Target: a mean nearest-neighbour distance of 2.4275 Å for Ga2InP3 (I-4m2), within 0.0010 Å. Setting varied: shear strain between [100] and [001]. Method: MACE-MPA-0 in MACE 0.3.16. Values are available at 0, +2.25, +4.5 and +6.75 %. Other settings have no entries.

We start at +6.75 %. This gives 2.4094 Å. The first run used a setting at one end of the range. Its result was too low. Only settings on one side are left. The next run uses +2.25 % and gives 2.4241 Å. This is closer, but not close enough. We go further, to 0 %. The result is 2.4312 Å. There is no setting within the tolerance. The target, 2.4275 Å, lies between the results for 0 % and +2.25 %. No other setting falls between these two. Of the two, +2.25 % is closer, with 2.4241 Å. A linear estimate for the target is about +1.2 %.